Looking through crystals that contain sulfur for a set minimum direct gap

Which of 11 crystals that contain sulfur has a minimum direct gap of 5.886 eV, within 0.100 eV? The minimum direct gap is calculated with CAM-B3LYP in VASP 6.6.1, one candidate at a time. The crystal structures were relaxed beforehand with r2SCAN. The following table lists the known mean atomic mass of each candidate:

| candidate | mean atomic mass (u) |
|---|---|
| HfCuAgHgS4 (I-4) | 85 |
| ZnAlSbS (R3m) | 62 |
| YAgS2 (P3m1) | 65 |
| AlGaAg2S4 (I-42m) | 55 |
| ScGaAg2S4 (I-42m) | 57 |
| Al4CdAs4S (R3m) | 55 |
| ZnAlPS (R3m) | 39 |
| GaInAg2S4 (I-42m) | 66 |
| ZnAlAsS (R3m) | 50 |
| GaAg2BiS4 (I-42m) | 78 |
| CuAgHgSnS4 (I-4) | 77 |

The choice of candidates draws on a trend seen in crystals that contain sulfur. There, a higher mean atomic mass mostly goes with a smaller minimum direct gap.

The first candidate is AlGaAg2S4. Its minimum direct gap comes out at 5.012 eV.

That is too low, so the next candidate should have a lower mean atomic mass. The choice is ZnAlPS, whose mean atomic mass is 39 u. It gives 5.921 eV.

ZnAlPS meets the target with 5.921 eV. That took two runs.